Task: find the strain along [010] under uniaxial stress at which the volume per atom of W3SnTe3Se5 (Pm) reaches 22.84 Å³, within 0.03 Å³. Calculations with PBE+D3(BJ) in VASP. Runs are available only at -4.5, -3, -1.5 and 0 %.

Run 1, at 0 %: 23.26 Å³. -1.5 % was chosen next because stretching a crystal usually gives it more volume and the value so far is too high. It gives 23.06 Å³.

A line through the last two results gives about -3.1 %. Nearest setting is -3 %, result 22.84 Å³. The result is close enough to 22.84 Å³. Search ends.